### Selecting a crystal by its density from among crystals of the CdI2 type

Among 13 crystals of the CdI2 type, one is sought with a density of 6.5 g/cm³, within 0.3 g/cm³. Since each density must be calculated with PBEsol in SIESTA 5.4.2, the candidates are taken one by one. The mean atomic mass is already known for each candidate and is listed below.

| candidate | mean atomic mass (u) |
|---|---|
| Co2Cu | 60 |
| Al2Ni | 38 |
| Al2Cd | 55 |
| NiTe2 | 105 |
| BaPb2 | 184 |
| Na2F | 22 |
| AuPd2 | 137 |
| Co2Ni | 59 |
| Sc2C | 34 |
| CaGe2 | 62 |
| PtTe2 | 150 |
| AsTe2 | 110 |
| PdTe2 | 121 |

The choice is guided by earlier results for crystals of the CdI2 type, which show that those with a higher mean atomic mass mostly have a higher density.

The first candidate is PdTe2, and its density comes out as 8.2 g/cm³. Too high. We move to a lower mean atomic mass and take AsTe2, whose mean atomic mass is 110 u. The result is 6.6 g/cm³. The result falls within the tolerance, and the search among the crystals stops here after two runs.